The aim here is to find the pressure at which AlRu (CsCl type) has a density of 8.35 g/cm³, to within 0.05 g/cm³. The runs were done with PBEsol in the unnamed plane-wave code. Calculations are available only at the following settings: -2, -1, 0, 0.9, 2.1, 4.5, 9, 15, 22.5 and 30 GPa.

The search begins at 0 GPa, which gives 8.06 g/cm³. The value so far is too low. Since pressure raises the density, the next setting to try is 0.9 GPa, which gives 8.10 g/cm³. A straight-line estimate through the last two runs lands at about 6.53 GPa. Since 4.5 GPa is the nearest available setting, that was run next, giving 8.22 g/cm³. A straight line through the last two runs reaches the target at about 8.40 GPa. The nearest available setting is 9 GPa, which gives 8.37 g/cm³. That meets the target within the tolerance, which ends the search after four runs.

The table below lists every run described above, in the order in which they were made.

| pressure (GPa) | density (g/cm³) |
|---|---|
| 0 | 8.06 |
| 0.9 | 8.10 |
| 4.5 | 8.22 |
| 9 | 8.37 |